Among 12 crystals that contain sulfur, which one comes to a minimum direct gap of 2.91 eV, within 0.06 eV? To find out, HSE06@PBE calculations are run in GPAW 26.7.0, one crystal at a time. The crystal structures were relaxed beforehand with r2SCAN, a different method from the one used for these values.

Below, the candidates are listed with their known mean atomic masses.

```
candidate   structure  mean atomic mass (u)
SiS2           P6_222                  30.7
Cd4SeS3          P3m1                  78.1
CaS         rock salt                  36.1
Zn6Se5S            Cm                  68.3
GeSnSeS3           P1                  61.1
BaMoS4         I4_1/a                  60.3
YTaS4            C2/c                  66.3
Zn3Be2HgS6       P3m1                  50.6
LiAgGeS3         P2_1                  47.3
CdHgS2            R3m                  94.3
Ba4Se3S5           P1                  78.9
K2P4S7           C2/c                  32.8
```

For crystals that contain sulfur, earlier results suggest that mean atomic mass and minimum direct gap move in opposite directions: a higher mean atomic mass usually means a smaller minimum direct gap. This is how the candidates are chosen.

For Ba4Se3S5, the first candidate, the result is 2.17 eV.

Below the target. Next is GeSnSeS3, with a mean atomic mass of 61.1 u, which is lower. The calculation gives 2.88 eV.

Since this lies within the tolerance, the search ends with this crystal.